Among crystals that contain niobium, a crystal with the right Debye temperature

Among 13 crystals that contain niobium, the search looks for one whose Debye temperature comes to 242.8 K, give or take 20.0 K, calculating candidates one by one with r2SCAN in the unnamed plane-wave code.

For every candidate, the mean atomic mass is known in advance and given in the following table.

| candidate | structure | mean atomic mass (u) |
|---|---|---|
| HfNbB2 | R-3m | 73.25 |
| Ti2NbPt | Heusler | 95.93 |
| HfNbV2N4 | P-6m2 | 53.66 |
| Ta3Nb | P4/mmm | 158.94 |
| TiNbCN | P4/mmm | 41.70 |
| Nb2O5 | Pmmn | 37.97 |
| TaNbC | P3m1 | 95.29 |
| TiNb2MoN4 | P3m1 | 48.21 |
| TiNbN2 | P-6m2 | 42.20 |
| Hf2Nb2C3 | I4/mmm | 82.69 |
| SrNb2PbO6 | Fm-3m | 57.66 |
| NbP | I4_1md | 61.94 |
| ScNbO4 | P2/c | 33.64 |

In earlier calculations on crystals that contain niobium, a higher mean atomic mass has mostly been accompanied by a lower Debye temperature, which gives the search a sensible direction. The calculation begins with TiNbN2 and returns 785.1 K. Being too high, the result points towards a higher mean atomic mass, so Ta3Nb is tried next. Its mean atomic mass is 158.94 u, and it yields 255.3 K. That is within the tolerance, so this crystal is the one the search was looking for, found after two runs.